Our question: which of 8 crystals that contain lead has an effective hole mass of 1.3 mₑ, within 0.1 mₑ? We calculate the effective hole mass for one candidate at a time, with optB86b-vdW in VASP. Before these calculations, each structure was relaxed with PBE. Before we start, here is the band gap of each candidate, taken from earlier calculations.

| candidate | structure | band gap (eV) |
|---|---|---|
| Pb4Te2SeS | Pmm2 | 0.5 |
| PbSbPO6 | P312 | 2.5 |
| HfTi2Pb3O9 | P-3m1 | 2.1 |
| PbBiSbO6 | P312 | 0.9 |
| BaSn2PbO6 | I-42m | 1.2 |
| Pb2BrClF2 | P4mm | 3.0 |
| PbSbAsO6 | P312 | 2.0 |
| Au2PbS3 | Cc | 0.3 |

Among crystals that contain lead, a larger band gap mostly goes with a larger effective hole mass. This guides our choice.

We begin with PbSbPO6. Its calculated effective hole mass is 0.7 mₑ. Since the value is too low, a crystal with a larger band gap is chosen next. This is Pb2BrClF2, with 3.0 eV, and it gives 1.3 mₑ. This crystal is the one we were looking for.